# Ge2TeS (Cm): adjusting the biaxial strain in the (100) plane to reach a set mean nearest-neighbour distance

For Ge2TeS (Cm), we look for the biaxial strain in the (100) plane at which the mean nearest-neighbour distance comes to 2.5564 Å, allowing a deviation of 0.0020 Å. Each run uses PBEsol in Quantum ESPRESSO. Calculations are available only at the following settings: -3, -2, -1 and 0 %.

The first run, at 0 %, gives 2.5914 Å. The value so far is too high. Because stretching a crystal usually moves its atoms apart, the next setting should lie on the side this indicates, so we try -2 %. It gives 2.5697 Å. Fitting a straight line to the last two results puts the target at roughly -3.2 %. Running at -3 %, the nearest setting, gives 2.5573 Å. With this result inside the tolerance, the search ends after three runs.